The question is at which pressure the volume per atom of Si4SnC5 (I-4m2) reaches 10.88 Å³, within 0.04 Å³. I answer it with PBEsol calculations in GPAW. I can run the calculation at 0, 5, 10 and 15 GPa and at no other setting.

My first setting was 0 GPa, which gives 11.37 Å³.

Status: the value is too high. From physics, pressure lowers the volume per atom. I therefore ran 10 GPa next, which returned 10.87 Å³.

That meets the target within tolerance. I ended the search after two runs.

An interpolation between the runs puts the exact value of 10.88 Å³ at about 9.80 GPa.